## Screening crystals of space group P4/nmm that contain germanium for a target formation energy

We look among 12 crystals of space group P4/nmm that contain germanium for one with a formation energy of -0.82 eV/atom, within 0.07 eV/atom. The candidates are calculated one after the other with PBE+U, using VASP 6.6.1.

For each candidate we already know the mean atomic mass, as listed below.

| candidate | mean atomic mass (u) |
|---|---|
| Mn2CdGeO5 | 42 |
| EuZn2GaGe | 85 |
| Mg2CrGeO5 | 28 |
| Na2VGeO5 | 28 |
| GdAu3Ge | 164 |
| MnCd2GeO5 | 48 |
| GdPt2SiGe | 130 |
| VAg2GeO5 | 47 |
| EuPdRhGe2 | 101 |
| MnAg2GeO5 | 47 |
| CdNi2GeO5 | 42 |
| Ni3GeO5 | 37 |

Earlier results for crystals of space group P4/nmm that contain germanium show that those with a higher mean atomic mass mostly have a higher formation energy. This guides the choice of the next candidate.

We start with Mn2CdGeO5. Its formation energy is -1.89 eV/atom. The result is below the target. We therefore move to a higher mean atomic mass and take GdPt2SiGe (130 u), which gives -0.98 eV/atom. That is too low, so the next candidate is a crystal with a higher mean atomic mass: GdAu3Ge, whose mean atomic mass is 164 u. It gives -0.47 eV/atom. At this point the search stops. To fit, a crystal would need a mean atomic mass somewhere between 130 u and 164 u, as the rule behind the search and the values obtained so far suggest. None of the untried candidates has a mean atomic mass in that interval. The nearest value was -0.98 eV/atom, for GdPt2SiGe.